This section looks for an estimated Vickers hardness of 5.02 GPa among 14 crystals that contain aluminium, with a tolerance of 0.10 GPa. Calculations use PET-OMat-S+D3(BJ) in UPET and are done one by one. For each candidate, the formation energy from earlier calculations is shown in the table.

```
candidate	structure	formation energy (eV/atom)
Al3In2SbAs4	R3m	-0.2117
AlIn3Sb3As	R3m	-0.0656
Al5As2P3	I-4m2	-0.5055
GaAlSb2	Cm	-0.0704
Al4B3P7	Cm	-0.3461
Al3AsP2	Imm2	-0.5203
AlGaIn2P4	P-4m2	-0.3250
AlGa2AsP2	Cm	-0.4155
Al2In3SbP4	Cm	-0.2504
Al3Ga2As3P2	Imm2	-0.4113
AlInSbAs	Pm	-0.1268
AlIn4AsP4	Cm	-0.2461
AlGaInSb2As	Pm	-0.0949
AlGa2Sb2As	Imm2	-0.1463
```

Among crystals that contain aluminium, earlier results link a higher formation energy to a lower estimated Vickers hardness in most cases. We use this to choose.

1. The first candidate is AlGa2AsP2. Its estimated Vickers hardness comes out at 6.88 GPa.
2. Too high. Next is Al2In3SbP4, whose formation energy is higher at -0.2504 eV/atom. The result is 4.70 GPa.
3. To bring the value up, a crystal with a lower formation energy is chosen. This is AlGaIn2P4 (-0.3250 eV/atom), which gives 5.55 GPa.

The search stopped after three runs. According to the results and the search rule, the wanted formation energy lies between -0.3250 eV/atom and -0.2504 eV/atom. No untried candidate has a formation energy in this range. The closest result was 4.70 GPa, for Al2In3SbP4.